This search looks for the strain along [010] under uniaxial stress that gives Li2TaNbO6 (C2) a density of 5.352 g/cm³, allowing 0.009 g/cm³. All runs are done in VASP with PBEsol. The settings at which a run can be performed are -2, -1, 0, +1 and +2 %, and no intermediate values are available.

A first calculation at −1 % gives 5.393 g/cm³. 0 % is chosen next because the value so far is too high and stretching a crystal usually lowers its density. It gives 5.350 g/cm³. Result 5.350 g/cm³ at 0 % satisfies the target. The search ends after two runs. Interpolated between the calculated points, exactly 5.352 g/cm³ lies at about −0.05 %.